# Finding a crystal with a given Young's modulus among crystals that contain oxygen

We had 13 crystals that contain oxygen and wanted one with a Young's modulus of 57.37 GPa, give or take 7.00 GPa. Each candidate took its own SevenNet-l3i5 calculation in SevenNet, one after the other. From earlier calculations we already had the formation energy of each candidate, listed below.

| candidate | structure | formation energy (eV/atom) |
|---|---|---|
| Li2SiO3 | Cmc2_1 | -2.54 |
| TiSiO4 | Cmmm | -2.77 |
| Li2Al3CuO6 | C2/m | -2.39 |
| MgGe2O5 | Cmcm | -1.87 |
| Sr2HfPbO6 | Fm-3m | -2.50 |
| MgZnCdO3 | P-3m1 | -1.64 |
| HfSnPb2O6 | R3m | -1.98 |
| AlInCu3O6 | R3m | -1.23 |
| Ba2TaAlO6 | P4/mmm | -2.94 |
| BaZr2PbO6 | P4/mmm | -2.80 |
| Ca3PbO | Pm-3m | -1.56 |
| Ba3ZrHf2O9 | P4/mmm | -3.33 |
| La2YAu3O6 | C2/m | -2.21 |

Among crystals that contain oxygen, earlier results showed a higher formation energy mostly going with a lower Young's modulus, and that guided which candidate we picked.

Our first calculation was for HfSnPb2O6 and gave a Young's modulus of 162.53 GPa. To bring the value down, the next pick had a higher formation energy. It was AlInCu3O6, whose formation energy was -1.23 eV/atom, and the result was 52.92 GPa. So this was the crystal we had been looking for.